We seek the strain along [11-20] under uniaxial stress for which the calculated minimum direct gap of ZnGeO3 (R3c) equals 3.62 eV within 0.01 eV. All runs use HSE06 in VASP 6.6.1. Structural relaxation preceded the calculations and was done with r2SCAN. Only the settings -2, -1, 0, +1 and +2 % can be computed.

A first calculation at 0 % gives 3.68 eV. The value is above the target. Since a single point gives no direction, a second run follows at +1 %. It gives 3.62 eV. This agrees with the target of 3.62 eV to within the tolerance, which ends the search after two runs.